**Searching among crystals of space group Pmm2 that contain phosphorus for a chosen estimated Vickers hardness**

The task is to pick, from 12 crystals of space group Pmm2 that contain phosphorus, a crystal with an estimated Vickers hardness of 5.11 GPa within 0.10 GPa. We calculate the estimated Vickers hardness with PBEsol in VASP, one candidate at a time.

The table below lists the volume per atom of each candidate, taken from earlier calculations.

| candidate | volume per atom (Å³) |
|---|---|
| Ga4As3P | 21.984 |
| Al4As3P | 22.278 |
| Al4Sb2AsP | 25.268 |
| In4As3P | 27.533 |
| Al4Sb3P | 26.823 |
| Al2In2As3P | 24.697 |
| In4SbAsP2 | 28.253 |
| Al2In2Sb3P | 29.291 |
| B3AsP2 | 12.211 |
| Al4SbAs2P | 23.734 |
| AlIn5As4P2 | 26.261 |
| AlIn5As2P4 | 25.366 |

The choice is guided by a trend seen in earlier results for crystals of space group Pmm2 that contain phosphorus: a larger volume per atom mostly comes with a lower estimated Vickers hardness.

A first calculation for Al4As3P yields an estimated Vickers hardness of 6.19 GPa.

This is too high, so we turn to a crystal with a larger volume per atom: Al4SbAs2P, with 23.734 Å³. It gives 5.62 GPa.

Following a straight line through the previous two results leads to a volume per atom of about 25.037 Å³, so the next candidate is Al4Sb2AsP, at 25.268 Å³. It gives 5.18 GPa.

This is the crystal we wanted, and the search ended after three runs.